**Finding the pressure that gives MgO (rock salt) the wanted lattice parameter a**

We look for the pressure that gives MgO (rock salt) a lattice parameter a of 4.151 Å, within 0.003 Å. Each run is a PBE+D3(BJ) calculation in VASP. Only the settings 0, 3, 6 and 9 GPa can be used for the runs.

First we calculate at 0 GPa. This gives 4.199 Å. The value so far is too high. Since pressure usually shortens the lattice parameters, we move to 3 GPa. It gives 4.174 Å. A linear estimate from the last two runs gives about 5.8 GPa. The nearest setting available is 6 GPa. There we get 4.152 Å. The result is within the tolerance. The search is done.